The target is a volume per atom of 16.76 Å³ for Al3Ag (Cu3Au type), with a tolerance of 0.02 Å³. We vary the share of Ag replaced by Au and calculate each setting with PBE in Quantum ESPRESSO. Only the settings 0, 25, 50, 75 and 100 % can be computed, and the search is restricted to these values.

At 25 %, the first calculation gives 16.85 Å³.

Too high so far. We need a second point to see the trend, and a run at 0 % gives 16.92 Å³.

The last two points, joined by a straight line, suggest about 57 %. We take the nearest available setting, 50 %, which gives 16.77 Å³.

This meets the target of 16.76 Å³ within the tolerance, so no further runs are needed.